Goal: find the strain along [010] under uniaxial stress that gives Al4Ni3 (C2/m) a uniaxial stress of −0.94 GPa, to within 0.10 GPa. Each run is an LDA calculation in CP2K. The available settings are -1, -0.5, +0.5 and +1 %. No other settings can be run.

Starting at +0.5 % yields 0.58 GPa.

The value so far is too high. Since more stretching needs more tensile stress, the next setting is −1 %. It gives −0.92 GPa.

The value is close enough. The search ends after two runs.